Calculations with PET-MAD-S 1.6 in UPET are used to find at which share of Al replaced by Si the lattice parameter c of Ta3Al5 (P4/mmm) equals 8.54 Å, within 0.01 Å. Calculations are available only at 0, 5, 10 and 20 %.

Starting at 20 %, the result is 8.60 Å.

The search began at the end of the range of settings, where the result came out too high. This leaves settings on one side only. With 5 % the calculation gives 8.54 Å. That is within the tolerance: 5 % gives 8.54 Å. In all, two runs were needed.